Screening point defects in crystals that contain nitrogen for a target maximum gap near the Fermi level

The question is which of 10 point defects in crystals that contain nitrogen has a maximum gap near the Fermi level of 0.56 eV, within 0.08 eV. The maximum gap near the Fermi level is calculated for one candidate at a time with PBEsol in Quantum ESPRESSO. The following table lists the previously calculated distance to the site's neighbours of each candidate.

| candidate | crystal structure | defect | mean distance to neighbours (Å) |
|---|---|---|---|
| LiH2N | I-4 | Zn-doped, cell of 32 atoms | 2.042 |
| AlBPN | P3m1 | Si-doped, cell of 36 atoms | 1.786 |
| Sc3InN4 | R-3m | O-doped, cell of 32 atoms | 2.311 |
| MgGa2GeN4 | Pmm2 | Bi-doped, +2% biaxial strain in the (001) plane, cell of 32 atoms | 2.209 |
| YSc2In2N5 | I4mm | 25% Ti | 2.256 |
| ScAlN2 | P-3m1 | Ga-doped, cell of 48 atoms | 2.125 |
| Si2N2O | Cmc2_1 | C-doped, cell of 30 atoms | 1.812 |
| Al2B3N5 | R3m | Pb-doped, cell of 40 atoms | 2.127 |
| InAlN2 | R3m | 7.14% C | 2.042 |
| AlGa2N3 | P3m1 | 16.7% O | 2.018 |

Since earlier results for point defects in crystals that contain nitrogen show that a smaller maximum gap near the Fermi level is mostly found together with a larger distance to the site's neighbours, the candidates were chosen accordingly. InAlN2 with 7.14% C was calculated first and gives 0.99 eV. To bring the result down, Pb-doped Al2B3N5 was tried, having a larger distance to the site's neighbours of 2.127 Å. It gives 1.15 eV. With Pb-doped Al2B3N5, the value moved away from the target, which the rule of thumb did not predict. Distance to the site's neighbours therefore does not account for everything, and more candidates are tried. To bring the result down, Bi-doped MgGa2GeN4 was tried, having a larger distance to the site's neighbours of 2.209 Å. It gives 0.80 eV. The linear estimate based on the last two points gives a distance to the site's neighbours of about 2.265 Å. Among the candidates not yet calculated, YSc2In2N5 with 25% Ti is closest at 2.256 Å. It gives 0.58 eV. The result lies within tolerance, so this is the crystal being searched for.